Picking a crystal from crystals of space group P-6m2 to match a set transverse speed of sound

I search 14 crystals of space group P-6m2 for a transverse speed of sound of 4.9 km/s, allowing 0.1 km/s. One candidate at a time, I compute the transverse speed of sound with r2SCAN in the unnamed code.

Here is the volume per atom of each candidate as known from earlier calculations.

```
candidate   volume per atom (Å³)
NbMoSiC                   13.327
ZrNb3N4                   10.958
Mo2SbAs                   17.836
HfNbV2N4                   9.836
RbPb2AsBr2                33.739
BaSrO2                    18.688
CrMoCN                     9.138
InAg2Au                   18.862
TaMo3N4                   10.192
Zr3HfN4                   11.945
Ta2VN3                    10.089
InCu2Sb                   18.662
Al3Cd                     17.576
BaAlGe                    28.483
```

Among crystals of space group P-6m2, a larger volume per atom has mostly gone with a lower transverse speed of sound in earlier results, and this guides my choice.

The first candidate is BaSrO2. Its transverse speed of sound is 2.6 km/s.

Too low. I move to a smaller volume per atom and choose CrMoCN (9.138 Å³), which gives 5.6 km/s.

I draw a straight line through the last two results. It meets the target at a volume per atom near 11.366 Å³, so I take ZrNb3N4, with 10.958 Å³, and get 4.9 km/s.

The result is within the tolerance, so this is the crystal I wanted.